Using MACE at the MACE-MPA-0 level, we search for the strain along [001] under uniaxial stress at which SiC (zinc blende) attains a volume per atom of 10.46 Å³, to within 0.01 Å³. No settings other than -2.4, -1.2, 0, +1.2 and +2.4 % were included in the calculations.

At 0 %, the first run returns 10.55 Å³. The result to date is too high. It is established that stretching a crystal usually gives it more volume, so the search continues with -2.4 %, for which a value of 10.46 Å³ is obtained. This value meets the target within the tolerance, and no further calculations are required.